To find a crystal among 12 crystals that contain aluminium with a phonon-limited resistivity at 300 K of 4.15 μΩ cm (within 0.80 μΩ cm), candidates were calculated one after another at the PBEsol level using the unnamed code.

For each candidate, the table below gives the Drude plasma energy obtained in earlier calculations.

| candidate | Drude plasma energy (eV) |
|---|---|
| Al2CuIr (Heusler) | 7.19 |
| AlCu3 (P4/mmm) | 8.78 |
| TaAlCu (Imma) | 3.59 |
| AlGaCo2 (Heusler) | 4.17 |
| TiAlCuRh (F-43m) | 3.77 |
| Al3Pt2 (P-3m1) | 5.43 |
| Al3Rh2Ru (P4/mmm) | 4.88 |
| Ta2Al3Ni (R-3m) | 3.47 |
| AlCu3 (I4/mmm) | 8.38 |
| HfAl2 (I4/mmm) | 5.26 |
| Al3NiCuPt (P4mm) | 6.26 |
| NbAlC2 (R-3m) | 4.88 |

The choice among the candidates is guided by earlier results for crystals that contain aluminium, in which a higher Drude plasma energy mostly came with a lower phonon-limited resistivity at 300 K.

1. Calculated first, Al3Rh2Ru has a phonon-limited resistivity at 300 K of 5.24 μΩ cm.
2. Being too high, this led us to a candidate with a higher Drude plasma energy, namely HfAl2 (5.26 eV), for which the calculation gives 17.32 μΩ cm.
3. Contrary to the rule of thumb, the result for HfAl2 moved away from the target, which shows that the Drude plasma energy alone does not determine the outcome. As the result is too high, Al2CuIr was taken next because of its higher Drude plasma energy, 7.19 eV, and it gives 13.08 μΩ cm.
4. With the result above the target, we turned to AlCu3 (I4/mmm), whose Drude plasma energy of 8.38 eV is higher, and found 4.48 μΩ cm.

This crystal is therefore the one that was looked for, and the search ends after four runs.